We determine the pressure at which H4CN2O (P2_12_12) has a lattice parameter c of 4.697 Å. The tolerance is 0.002 Å. Calculations use rVV10 as implemented in the unnamed code. Calculations are available only at 0, 0.5, 1 and 2 GPa.

Our first run uses 0.5 GPa and returns 4.709 Å.

The current result is too high. It is known that pressure usually shortens the lattice parameters. This points to 2 GPa, which yields 4.672 Å.

Fitting a straight line to the last two points gives roughly 0.99 GPa. The nearest setting we can use is 1 GPa. It returns 4.696 Å.

The search is complete after three runs, as this result lies within the tolerance.